Among 16 crystals that contain zirconium, the search is for a crystal with a minimum direct gap of 1.7 eV, within 0.1 eV, and the candidates are taken one by one and calculated with PBE using SIESTA.

As a starting point, the table below collects the mean nearest-neighbour distance of each candidate, as obtained in earlier calculations.

```
candidate	structure	mean nearest-neighbour distance (Å)
ZrSiGe2	R3m	2.498
Rb2Zr2Au2PN3	Fmm2	2.257
ZrHfTi2O8	Imm2	1.982
ZrSi2O6	C222	1.674
ZrS2	P4_2/nmc	2.559
ZrTiPb2O6	I4/m	2.138
SrZr3Pb2O9	P4/mmm	2.262
Ba3ZrSn2O9	Cmmm	2.273
ZrPtSi	half-Heusler	2.656
ZrO2	I4_1/amd	2.085
Sr2ZrTiO6	P4/mmm	2.165
SrZrO3	P4/mbm	2.212
ZrO2	Pca2_1	2.079
Sr2ZrTiO6	Fm-3m	2.160
ZrSnO4	Cmmm	2.115
Ba2ZrSnO6	Fm-3m	2.279
```

Among crystals that contain zirconium, a larger mean nearest-neighbour distance has mostly gone together with a smaller minimum direct gap in earlier results, which provides a guide for the search. The first candidate is ZrS2, and its minimum direct gap is calculated to be 0.8 eV. Since this is too low, a crystal with a smaller mean nearest-neighbour distance is taken next: ZrSiGe2, with a mean nearest-neighbour distance of 2.498 Å, which gives 0.4 eV. This result for ZrSiGe2 departs from the expected trend and moves away from the target, a sign that other factors besides the mean nearest-neighbour distance play a part. The search is therefore continued. With the value too low, the next choice is Rb2Zr2Au2PN3, which has a smaller mean nearest-neighbour distance of 2.257 Å and gives 0.9 eV. A linear estimate based on the last two results suggests a mean nearest-neighbour distance of about 1.871 Å. Of the remaining crystals, ZrHfTi2O8 (1.982 Å) lies nearest to this, and its result is 2.4 eV. A straight line through the last two results puts the target at a mean nearest-neighbour distance of about 2.110 Å. Among the remaining candidates, ZrSnO4 comes nearest, with 2.115 Å, and it gives 1.7 eV. It follows that this is the crystal being looked for, found after five runs.